Sought here is a crystal among 12 crystals of space group R3m with a mean nearest-neighbour distance of 2.26 Å, within 0.02 Å. Values come from r2SCAN in VASP, one candidate at a time.

The table below lists the mean atomic mass of each candidate, which is already known.

```
candidate   mean atomic mass (u)
Ti2TaNbC4                   52.2
Cd8Se5S3                    86.9
KPO3                        23.6
Zn4CdSe2S3                  62.8
Ti2CoRuSb2                  83.2
Al7Sb3P4                    48.4
Mg2Zn3TeS4                  50.1
Sc3In2N5                    43.5
CdS                         72.2
CuGeBiSe                   106.0
Hg2TeSe                    151.9
B5Sb2P3                     39.0
```

Earlier results for crystals of space group R3m show that those with a higher mean atomic mass mostly have a larger mean nearest-neighbour distance. This guides the choice.

Starting with Al7Sb3P4 gives 2.44 Å. Above target, so the search moves to a lower mean atomic mass: KPO3 at 23.6 u gives 1.72 Å. Linear estimate: a mean atomic mass near 42.2 u. The closest remaining candidate is Sc3In2N5 at 43.5 u, which yields 2.12 Å. Between 43.5 u and 48.4 u is where the mean atomic mass of the wanted crystal should lie, judging by the results so far and the rule used for the search. No untried candidate lies in that range, so the search ends without a result. The closest value, 2.12 Å, belongs to Sc3In2N5.